## Matching a wanted density among crystals of four elements

Among 12 crystals of four elements, we seek one whose density is 9.176 g/cm³, within 0.300 g/cm³. Calculations with PBE in the unnamed code check the candidates one at a time. The mean atomic mass of every candidate is already known. The table lists it.

```
candidate	structure	mean atomic mass (u)
NbAgH3O	P-1	36.63
AlInAsP	P3m1	61.92
Na3LiC2O6	Cm	16.33
HfTa2Nb2Si5	R3m	86.66
LiNb2BiO6	P4/mmm	49.77
AlW3Mo2N6	Cm	71.20
Mg4SiGe3N8	P1	28.45
ZnCrAlS4	Imma	38.94
Zr2HfSiO8	Amm2	43.08
GdMgHgPt	F-43m	144.31
AlIn2SbN4	I-4	54.30
LuSc3Au4Sn4	P-43m	131.05
```

A rule of thumb guides the next pick. In earlier results for crystals of four elements, those with a higher mean atomic mass mostly have a higher density.

The search begins with Na3LiC2O6. The calculation gives 2.232 g/cm³. The result is below the target. We turn to a crystal with a higher mean atomic mass: HfTa2Nb2Si5, at 86.66 u. Its result is 8.229 g/cm³. To bring the value up, we need a higher mean atomic mass. LuSc3Au4Sn4 has 131.05 u and gives 9.290 g/cm³. So the search has found its crystal. It took three runs.